Calculations with PBE in VASP 6.6.1 are used to determine the strain along [0001] under uniaxial stress at which the band gap of Zn7Se5S2 (R3m) equals 1.154 eV, within 0.006 eV. Calculations can be carried out at the following settings only: 0, +0.75, +1.5 and +2.25 %.

A first run is made at 0 %, and a value of 1.191 eV is obtained.

The first run was made at the extreme setting, and the value obtained is too high. Only settings on one side remain, so +1.5 % is taken next. It gives 1.117 eV.

The linear estimate from the last two runs is about +0.75 %. Since +0.75 % is the nearest available setting, it is chosen, and it gives 1.152 eV.

The result agrees with the target within the tolerance, so the search is stopped after three runs.